Take ReMo3Se3S5 (Pm). Which share of Se replaced by Te gives it a density of 6.52 g/cm³, to within 0.03 g/cm³? We'll find out by running rev-vdW-DF2 in VASP. Runs are possible at 0, 33.3, 66.7 and 100 %. That's the full list.

Start with 100 %. It comes out at 6.83 g/cm³. Too high at the extreme setting. So we can drop that end and look only the other way. 33.3 % is next. The result is 6.58 g/cm³.

Right direction, too small a step. Next is 0 %. Result: 6.43 g/cm³. Between 0 % and 33.3 % there is nothing else to try. The target 6.52 g/cm³ lies between them, yet both results miss the tolerance. We report 33.3 %, with 6.58 g/cm³, as the closest. A straight line between the two suggests 20 %.